At what biaxial strain in the (001) plane is the density of YAl8Fe4 (I4/mmm) equal to 4.67 g/cm³, within 0.01 g/cm³? We answer with PBEsol runs in VASP. Runs are possible only at -1.6, -0.8, 0, +0.8 and +1.6 %.

A first run at -1.6 % yields 4.88 g/cm³. So far the result is too high, and stretching a crystal usually lowers its density. This points to 0 %, which gives 4.75 g/cm³.

A linear estimate gives about +0.98 %. The nearest setting that can be run is +0.8 %. It gives 4.69 g/cm³. The last step went the right way but not far enough, so the next run is at +1.6 %, further on. It gives 4.63 g/cm³. Between +0.8 % and +1.6 % the result passes 4.67 g/cm³, but no available setting lies within the tolerance. Best: +0.8 %, giving 4.69 g/cm³. A straight line through the two results gives about +1.07 % for 4.67 g/cm³.